We searched 12 crystals of space group P1 for one with a band gap of 1.79 eV, within 0.10 eV, calculating the band gap of each candidate in turn with HSE06@PBE in GPAW 26.7.0. All structures used here had first been relaxed with PBE. The mean atomic mass of each candidate was already known and is listed below.

| candidate | mean atomic mass (u) |
|---|---|
| Zr3HfS8 | 59 |
| AlIn5WO12 | 51 |
| HfSiGe2N4O2 | 44 |
| KNa7B4O10 | 18 |
| ZrZn4Si2GeN8 | 37 |
| CsSrI3 | 120 |
| MgZn2HgSe2S2 | 72 |
| Al5Sb3AsP | 61 |
| AlGa4Sb3AsP | 78 |
| Ca4Zr4S11O | 45 |
| Al7SbAs3P3 | 45 |
| Ca2Al7GaO14 | 23 |

Earlier results for crystals of space group P1 showed that those with a higher mean atomic mass mostly had a smaller band gap, and this guided the choice of candidates. Al7SbAs3P3 was taken first, and its band gap came out at 2.00 eV. The result was above the target, and we moved to a higher mean atomic mass with Zr3HfS8 (59 u), which gave 1.76 eV. That result matched 1.79 eV within the tolerance, so the search stopped after two runs.